This search asks at which pressure the Fermi velocity of NbW2Mo (Pm) reaches 7.63 ×10⁵ m/s, within 0.01 ×10⁵ m/s. PBE calculations in CP2K 2026.2 answer it. Runs exist only at the following settings: 0, 2, 4 and 6 GPa.

We start at 0 GPa and obtain 7.46 ×10⁵ m/s. A value that is too low at the outermost setting leaves only one direction open. The search therefore tries 4 GPa next and obtains 7.58 ×10⁵ m/s.

A straight line through the two latest runs hits the target at roughly 5.7 GPa. At 6 GPa, the nearest available setting, the result is 7.63 ×10⁵ m/s. The target, 7.63 ×10⁵ m/s, is reached within the tolerance, and the search stops.

Here, in chronological order, are all the runs covered above.

```json
[
  {"pressure (GPa)": 0, "mean Fermi velocity (×10⁵ m/s)": 7.46},
  {"pressure (GPa)": 4, "mean Fermi velocity (×10⁵ m/s)": 7.58},
  {"pressure (GPa)": 6, "mean Fermi velocity (×10⁵ m/s)": 7.63}
]
```